Finding the right biaxial strain in the (001) plane for the volume per atom of BaPbO3 (Imma)

In this part we want to find the biaxial strain in the (001) plane at which the volume per atom of BaPbO3 (Imma) reaches 16.880 Å³, within 0.030 Å³. To answer this we ran calculations with PBE in VASP. Our choice was restricted to the settings we could actually run, which were 0, +0.8, +1.6 and +2.4 %.

At 0 %, the result is 16.546 Å³. Since stretching a crystal usually gives it more volume and our value was too low, it made sense to try +1.6 % next. That run gave 16.889 Å³. That is within the tolerance, so the search stops here. If we interpolate between our runs, the value would be exactly 16.880 Å³ at roughly +1.558 %.